At which number of layers does the band gap of SnSeS (P3m1) come to 0.65 eV, within 0.02 eV? I settle this with LDA calculations in VASP. I can run the calculations only at the following settings: 1, 2, 3 and 4 layers.

I begin with a run at 4 layers and obtain 0.51 eV. The first run, at the extreme end of the available settings, gave a result that was too low, so only the settings on one side of it remain. I continue with 2 layers, which gives 0.78 eV. The target lies between the results at 2 layers and 4 layers, so I run at 3 layers, which lies between them. It gives 0.66 eV. This is within the tolerance, so I stop here.